Goal: find the share of As replaced by P that gives AlGaIn2As4 (P-42m) a density of 4.5 g/cm³, to within 0.1 g/cm³. Method: PBEsol+D3(BJ) in GPAW. The setting is limited to a fixed set. It can take 0, 25, 50, 75 and 100 %, and nothing in between.

We start at 100 %. The result is 4.2 g/cm³. As the first run was made at an end of the range and fell short, there is just one direction left to explore. Trying 50 % gives 4.8 g/cm³. The last two runs define a straight line. It meets the target at roughly 75 %. At 75 %, the nearest setting, we get 4.5 g/cm³. The tolerance is met, and no further run is needed.